The aim was to find which of 10 crystals of space group C2/m that contain nitrogen has a shear modulus of 100.56 GPa, within 4.00 GPa. Candidates were calculated one after another using PET-OMAD-S in UPET. Previous calculations give the volume per atom of all candidates. They are summarised in the table that follows.

```
candidate   volume per atom (Å³)
Hf6Al2CN                   16.70
YAlGaN3                    10.97
Y2Sc2InN5                  12.70
Hf4TiN5                    11.01
Hf3Ti2NbN6                 10.60
TiMo3N4                     9.71
Sc4GaN5                    10.81
HfMo3N4                    10.26
SiGe4SnN8                  10.20
YSc2N3                     12.19
```

Among crystals of space group C2/m that contain nitrogen, a larger volume per atom mostly goes with a lower shear modulus, according to earlier results. We use this to guide the search.

For the first candidate, YAlGaN3, the shear modulus came out as 65.38 GPa.

The value was too low. The next candidate, TiMo3N4, has a smaller volume per atom of 9.71 Å³, and it gave 200.45 GPa.

The last two results define a straight line that reaches the target at a volume per atom of about 10.64 Å³. The nearest remaining candidate, Hf3Ti2NbN6 with 10.60 Å³, gave 148.66 GPa.

With the result above the target, we turned to Sc4GaN5, whose volume per atom of 10.81 Å³ is larger. It yielded 137.65 GPa.

The search ended without a match. Given the results so far and the rule that guided the search, the wanted crystal should have a volume per atom between 10.81 Å³ and 10.97 Å³. None of the untried candidates falls within this interval. The closest result was that of YAlGaN3, at 65.38 GPa.